Finding the right share of Si replaced by Sn for a chosen band gap in SiSeS (P1)

The goal is a band gap of 2.706 eV for SiSeS (P1), give or take 0.070 eV. The question is what share of Si replaced by Sn gets there. We use PBEsol+D3 calculations in GPAW 26.7.0 to find out. A separate method, PBEsol, was used earlier to relax the crystal structures. Runs were possible at a fixed set of settings only. These were 0, 25, 50, 75 and 100 %.

The first run is at 25 %. It gives 1.662 eV. That is too low. One run does not show which way to go, so we try 50 %. It gives 1.637 eV.

The value moved away from the target. The next run is at 0 %, in the other direction. The result is 2.688 eV. That is within the tolerance, and the search ends.